Calculations with PBEsol (VASP 6.6.1) were used to establish which biaxial strain in its plane brings the film height of LaLuGeI2 (single layer) to 7.002 Å, with a tolerance of 0.010 Å. At -1.2, 0, +1.2 and +2.4 %, and at no other setting, runs could be performed.

At 0 %, the initial value is 7.153 Å.

A second run at +1.2 % is needed, since the first value lies above the target and says nothing about the direction. It returns 7.075 Å.

The linear estimate based on the last two runs is about +2.3 %. Running at the nearest available setting, +2.4 %, yields 6.997 Å.

That is close enough to 7.002 Å, and the search concludes after three runs.